Searching crystals of four elements for a target band gap

Goal of this workflow: among 11 crystals of four elements, find one whose band gap is within 0.10 eV of 1.47 eV. The candidates are calculated one at a time in VASP at the evGW0@r2SCAN level. Structure relaxation was done in an earlier step, using HSE06.

The following table gives the mean atomic mass of each candidate, known before the search starts.

\begin{tabular}{lr}
\hline
candidate & mean atomic mass (u) \\
\hline
Sr2ZrSnO6 (P4/mmm) & 48 \\
MgGa2SiAs4 (I-42m) & 61 \\
Sc3Al4GaN8 (Cm) & 27 \\
Ga2Ag2TeSe3 (C2) & 90 \\
ZnCu2SiTe4 (I-42m) & 91 \\
Al4HgAs4Se (R3m) & 69 \\
BaCaTi2O6 (Pmm2) & 37 \\
MgGa2SiAs4 (Aem2) & 61 \\
BaTi2PbO6 (Pmm2) & 54 \\
Sc4AlInN6 (Cmmm) & 34 \\
Al2CuAsTe2 (I-4m2) & 75 \\
\hline
\end{tabular}

In earlier results for crystals of four elements, the band gap was mostly smaller where the mean atomic mass was higher. We use that to pick the next candidate.

To begin, we calculate MgGa2SiAs4 (I-42m) and obtain 1.73 eV.

That is too high, so we move to a crystal with a higher mean atomic mass: Al4HgAs4Se, at 69 u. It gives 2.08 eV.

For Al4HgAs4Se, the value went the wrong way despite the rule of thumb. The mean atomic mass does not tell the whole story. We need to come down, so we try Al2CuAsTe2, whose mean atomic mass of 75 u is higher. The calculation gives 1.54 eV.

The result lies within the tolerance, which makes this crystal the answer.